We want the minimum optical phonon frequency of LuNiSb (half-Heusler) to equal 144.8 cm⁻¹, within 0.8 cm⁻¹. The setting we vary is the biaxial strain in the (111) plane. Each run is a MACE-MPA-0 calculation in MACE. Keep in mind that only a few settings are available. They are 0, +1.2, +2.4 and +3.6 %.

First we try 0 %. We obtain 155.0 cm⁻¹. The first run sat at one end of the range of settings, and its result came out too high. That leaves settings on one side only. The next run, at +2.4 %, gives 145.3 cm⁻¹. This is within the tolerance. So the search stops here.